The question is which pressure brings the density of NiICl (R3m) to 5.133 g/cm³, within 0.030 g/cm³. Calculations with PBE+D3(BJ) in VASP 6.6.1 answer it. Runs are possible only at 0, 1, 2 and 4 GPa.

Run one is at 1 GPa. It gives 5.327 g/cm³. The value so far is too high. It is known that pressure raises the density. This points to 0 GPa. The run there gave 5.138 g/cm³. This meets the target of 5.133 g/cm³ within the tolerance. The search stops after two runs.